Matching a target electron affinity among sheets that contain selenium

Which of 12 sheets that contain selenium has an electron affinity of 5.0 eV, within 0.1 eV? The electron affinity is calculated with PBE in GPAW, one candidate at a time. Before these calculations, the structures had been relaxed with PBE+D3(BJ).

For each candidate, the band gap is already available from earlier work. The table lists them.

| candidate | form | band gap (eV) |
|---|---|---|
| BiSbSe2I2 | single layer | 1.52 |
| Hf3Se2S4 | 2 layers | 0.67 |
| ZrSe2 | single layer | 0.72 |
| W2Se3S | 2 layers | 1.15 |
| SnSe2 | 3 layers | 0.66 |
| W2TeSe3 | 2 layers | 1.02 |
| ZrHf3Se4S4 | 2 layers | 0.50 |
| PtSe2 | 2 layers | 0.21 |
| InSe | 2 layers | 1.11 |
| GeSn2Se6 | single layer | 0.48 |
| ZrSeS | single layer | 0.50 |
| WMoSe2S2 | single layer | 1.55 |

For sheets that contain selenium, earlier results suggest that band gap and electron affinity move in opposite directions: a larger band gap usually means a smaller electron affinity. This is how the candidates are chosen.

1. First calculated: ZrSeS, giving 5.2 eV.
2. The result is too high. We move to a crystal with a larger band gap, SnSe2 (0.66 eV), which gives 5.0 eV.

That matches the target 5.0 eV within the tolerance, and the search ends after two runs.